**Locating the target formation energy in a screen of crystals of space group C222**

This report tracks a search among 12 crystals of space group C222 for a formation energy of -2.6194 eV/atom within 0.1000 eV/atom, using PBEsol in Quantum ESPRESSO 7.5, one candidate per run.

The volume per atom of each candidate is known from earlier calculations:

| candidate | volume per atom (Å³) |
|---|---|
| Nb2CrSi6 | 13.53 |
| Cd3HgAs8 | 24.85 |
| AlSi2Se6 | 32.26 |
| HfTiV2O8 | 11.58 |
| LaScTa2O8 | 14.69 |
| Mg3CuAg4 | 16.59 |
| Zn2BeF6 | 18.51 |
| ZrTiV2Si8 | 13.72 |
| ZrGe2O6 | 19.35 |
| Zr4Ta4SiCN4 | 13.72 |
| Y2TaNbO8 | 14.51 |
| GaIn2Bi3 | 28.01 |

Earlier results show that for crystals of space group C222 the volume per atom and the formation energy mostly rise together: a larger volume per atom, a higher formation energy. The choice follows this rule. Starting with Cd3HgAs8, we obtain a formation energy of -0.0077 eV/atom. Above target. The next candidate, HfTiV2O8, has a smaller volume per atom of 11.58 Å³ and gives -2.8464 eV/atom. Linear estimate from the last two results: volume per atom about 12.64 Å³. Nearest remaining: Nb2CrSi6, with 13.53 Å³, giving -0.5387 eV/atom. With all three runs done, the search has not reached its target of -2.6194 eV/atom. The volume per atom sought should fall between 11.58 Å³ and 13.53 Å³, as the results and the search rule indicate, but the untried candidates all lie outside that range. The closest value, -2.8464 eV/atom, belongs to HfTiV2O8.